# Finding the share of P replaced by Sb at which NaMgP (P6_3mc) attains a chosen mean nearest-neighbour distance

Using r2SCAN in GPAW, I searched for the share of P replaced by Sb at which the calculated mean nearest-neighbour distance of NaMgP (P6_3mc) equals 2.68 Å to within 0.01 Å. Calculations can be carried out only at the following settings: 0, 25, 50, 75 and 100 %.

The first run, at 0 %, gave 2.65 Å.

My first run, at an end of the range of settings, fell short of the target. With every remaining setting on one side of it, I continued with 50 % and obtained 2.72 Å.

A linear estimate from the last two runs places the target near 21 %. I therefore ran at 25 %, the closest setting available, and obtained 2.68 Å.

This is close enough to 2.68 Å to fall within the tolerance, so no further runs were needed.